# W2Se3S (single layer): finding the biaxial strain in its plane that gives the wanted film height

I want to know at which biaxial strain in its plane the film height of W2Se3S (single layer) reaches 3.272 Å, within 0.005 Å. I answer this with r2SCAN calculations in GPAW. The available runs cover 0, +1.2, +2.4 and +4.8 % and nothing in between.

The run at 0 % comes out at 3.374 Å. My first run used a setting at one end of the available range, and the value came out too high. That left only the settings on one side. I ran +1.2 % next, and it gave 3.348 Å.

By a linear estimate from the last two runs, the target lies near +4.7 %. I run the closest available setting, +4.8 %, and get 3.274 Å. This lies close enough to the target of 3.272 Å, and I stopped after three runs.

Each run discussed in this entry appears in the following table, in the order it was made.

| strain (%) | height (Å) |
|---|---|
| 0 | 3.374 |
| 1.2 | 3.348 |
| 4.8 | 3.274 |